Using r2SCAN in VASP, we search for the biaxial strain in the (001) plane at which the density of Cd4Te3Se (P-43m) equals 5.648 g/cm³ to within 0.006 g/cm³. The calculations, however, can be carried out only at -1.6, -0.8, 0, +0.8 and +1.6 %, so any answer has to come from among these settings.

Our first run is made at 0 % and returns 5.631 g/cm³.
We know that stretching a crystal usually lowers its density. With the current value too low, this points us toward -1.6 %, and the run there gives 5.693 g/cm³.
By a linear estimate from the last two runs, the target should lie at about -0.44 %. The run at -0.8 %, the nearest setting available, gives 5.661 g/cm³.
The search ends without a setting that hits the target. The results for the neighbouring settings -0.8 % and 0 % bracket 5.648 g/cm³, but neither lies within the tolerance. Interpolating linearly between them, the target would be reached at about -0.45 %, while the closest actual result is that of -0.8 %, 5.661 g/cm³.

All of the runs described above appear in the table below, which keeps them in the order in which they were made.

```
strain (%),density (g/cm³)
0,5.631
-1.6,5.693
-0.8,5.661
```